The search looked for an electron affinity of 1.68 eV, within 0.08 eV, among 10 films with (11-20) faces. Each candidate was calculated in turn in GPAW 26.7.0 at the PBE level. The crystal structures had been relaxed with PBEsol before these calculations. The band gap of each candidate, known from earlier calculations, was as follows.

| candidate | crystal structure | film | band gap (eV) |
|---|---|---|---|
| Si(11-20) | P6_3/mmc | 11.5 Å, H-capped | 1.2 |
| GaP(11-20) | wurtzite | 5.7 Å | 1.1 |
| Cd2AsCl(11-20) | P3m1 | 8.9 Å | 0.7 |
| Al2InP3(11-20) | P3m1 | 4.0 Å | 2.2 |
| KTlBr2(11-20) | P-3m1 | 6.8 Å | 2.9 |
| ZnCdTeSe(11-20) | P3m1 | 8.6 Å | 1.8 |
| Ga2InSb2As(11-20) | P3m1 | 4.3 Å | 1.3 |
| NaLiCl2(11-20) | R-3m | 11.3 Å | 4.8 |
| Al2InAs3(11-20) | P3m1 | 4.1 Å | 1.8 |
| CdSiP2(11-20) | – | 8 Å, P at the surface | 0.5 |

Among films with (11-20) faces, a larger band gap had mostly gone with a smaller electron affinity in earlier results. The choice was guided by this.

1. For the first candidate, Al2InAs3(11-20), the result was 3.66 eV.
2. To bring the value down, NaLiCl2(11-20) was calculated next, its band gap being 4.8 eV and thus larger. The result was 1.68 eV.

The search ended here, since this was the crystal that had been sought.